**Identification of a crystal with a specified formation energy among crystals that contain indium**

This record covers a search among 14 crystals that contain indium for a formation energy of -0.4060 eV/atom within 0.0300 eV/atom. The formation energy of each candidate was calculated individually, using PBEsol in GPAW.

For all candidates, the mean atomic mass was available beforehand, as listed below.

```
candidate,structure,mean atomic mass (u)
Ga3InSb4,Amm2,101.4
InAgS2,P6_3/mmc,71.7
InAg7Au2Sn2,Amm2,125.1
Sr3Zr3In2C2,P-4m2,79.0
InAu,CsCl type,155.9
In3SbAsP,Pm,95.4
InAu3,I4/mmm,176.4
InCuCl4,R-3m,53.4
Al5InAs5P,Cm,54.6
In2NiAg,P3m1,99.1
Al3InCd2O8,Cm,39.2
Al2GaInSb4,P-42m,90.7
AlInSbN,P3m1,69.4
In4Bi3P,I4mm,139.6
```

Earlier results for crystals that contain indium showed that those with a higher mean atomic mass mostly had a higher formation energy. This trend was used to choose the next candidate.

A first calculation for In4Bi3P returned 0.0563 eV/atom.

Too high. The next candidate, Ga3InSb4, had a lower mean atomic mass (101.4 u) and gave -0.1065 eV/atom.

Since the value exceeded the target, Sr3Zr3In2C2 was chosen for its lower mean atomic mass of 79.0 u. The result was -0.0660 eV/atom.

The result for Sr3Zr3In2C2 moved away from the target, contrary to the rule of thumb, so the mean atomic mass was not all that counted. The search continued. With the result too high, the search moved to a lower mean atomic mass: Al5InAs5P (54.6 u), which gave -0.4112 eV/atom.

The result met the target of -0.4060 eV/atom within the tolerance, so this was the crystal being sought.